Calculations with SevenNet-0+D3(BJ) in SevenNet determine the biaxial strain in the (0001) plane at which the strain normal to the plane of GaSe (R3m) comes to 0.886 %, within 0.100 %. Runs are available only at -2, -1, +1 and +2 %.

The first run, at +1 %, gives −0.502 %.

So far the value was too low. The next setting, −1 %, lies on the side indicated by the fact that a crystal that is stretched in a plane usually gets thinner across it. Its result was 0.451 %.

A straight line through the last two runs reaches the target at about −1.9 %. The nearest available setting, −2 %, gives 0.880 %.

The target of 0.886 % is met within the tolerance, and the search is complete.